Here the search runs over 11 crystals that contain chlorine: the aim is a formation energy of -1.3797 eV/atom, within 0.0500 eV/atom, and each candidate is calculated on its own with r2SCAN in GPAW 26.7.0.

Previous calculations supply the mean nearest-neighbour distance of all the candidates, gathered in the table below.

| candidate | structure | mean nearest-neighbour distance (Å) |
|---|---|---|
| Cs2LiLaCl6 | Fm-3m | 2.844 |
| AlCdS2Cl | P2/m | 2.444 |
| ZnSnPbCl6 | P312 | 2.572 |
| Cs2LiLuCl6 | Fm-3m | 2.807 |
| CdCl2 | rutile | 2.617 |
| CsICl2 | R-3m | 2.839 |
| BaCl2 | Pnma | 3.132 |
| Cs2SnBr4Cl2 | I4/mmm | 2.837 |
| Ba2NCl | R-3m | 2.936 |
| Cs2PbCl6 | Fm-3m | 2.806 |
| LiCl | wurtzite | 2.373 |

Looking at earlier results for crystals that contain chlorine, a larger mean nearest-neighbour distance generally comes with a lower formation energy. This trend, limited to crystals that contain chlorine, shapes the search. The search opens with Cs2PbCl6, and the result is -1.6246 eV/atom. Since the value is below the target, a crystal with a smaller mean nearest-neighbour distance comes next. CdCl2, whose mean nearest-neighbour distance is 2.617 Å, yields -1.3456 eV/atom. This is the crystal being sought, so the search ends here.